Out of 12 crystals of four elements, we want the one with a band gap of 0.848 eV within 0.100 eV. The band gap comes from HSE06@PBE calculations in GPAW, done candidate by candidate. Before these calculations, all structures had been relaxed with PBEsol. We have the mean atomic mass for all candidates in hand. Here it is.

| candidate | mean atomic mass (u) |
|---|---|
| GaIn3As2P2 (Amm2) | 78.25 |
| GeSnSeS (Pmc2_1) | 75.59 |
| CaSn2PbO6 (P4/mmm) | 58.07 |
| AlGa3In2As6 (P31m) | 76.28 |
| InGaZnO4 (R3m) | 44.85 |
| ZnAlGaSe4 (I-4) | 68.28 |
| Ga4SiSnO10 (Amm2) | 36.60 |
| Mg2Ag2CS (P4mm) | 51.40 |
| Na3AlSeC (Ima2) | 31.16 |
| Zn3CdSe2S2 (Cmm2) | 66.33 |
| Mg3Zn5Se4S4 (Pm) | 52.75 |
| Y3Al2InN6 (P3m1) | 43.30 |

To pick candidates we lean on earlier results for crystals of four elements: those with a higher mean atomic mass mostly have a smaller band gap.

First up is ZnAlGaSe4, with a result of 2.886 eV.

The result is above the target. We move to a higher mean atomic mass and pick GaIn3As2P2 (78.25 u), which gives 0.790 eV.

The result lies within the tolerance, so this crystal is the one we wanted.